Search over thickness of a film with (11-20) faces for a target electron affinity in Al2GaN3 (P3m1)

This section determines the thickness of a film with (11-20) faces that gives Al2GaN3 (P3m1) an electron affinity of 3.515 eV, within 0.020 eV, from PBEsol calculations in VASP. The available settings are limited to 4.7, 6.2, 7.8 and 9.4 Å.

The search begins at 6.2 Å, which gives 3.627 eV. Since one run alone does not reveal the direction and the value is too high, we try 9.4 Å next and obtain 3.504 eV. The result meets the target of 3.515 eV within the tolerance, so the search stops after two runs.